**Reaching a chosen volume per atom in Sr2ZnWO6 (Fm-3m) by adjusting pressure**

We want to find the pressure at which Sr2ZnWO6 (Fm-3m) attains a volume per atom of 12.76 Å³, to within 0.03 Å³. This is done with a series of calculations using PET-OMat-S in UPET. The calculations, however, can only be carried out at 0, 2, 4 and 8 GPa, and at no other settings.

At 2 GPa, the initial run gives a value of 12.93 Å³. The result up to this point is too high. It is known that pressure lowers the volume per atom, so the setting has to be shifted accordingly, and with 4 GPa the calculation gives 12.76 Å³. With this result inside the tolerance, the search stops, having taken two runs in total.